At what biaxial strain in the (100) plane does the volume per atom of WMo (Cmmm) reach 16.219 Å³, to within 0.010 Å³? We answer this with calculations using CHGNet 0.3.0 in the chgnet package. It should be borne in mind that the computations are limited to 0, +0.8, +1.6 and +2.4 %.

The first run, at 0 %, gives 16.078 Å³. It is known that stretching a crystal usually gives it more volume. With the present result too low, that points us towards +1.6 %, and the calculation there gives 16.213 Å³. This lies within the tolerance, so we are finished after two runs.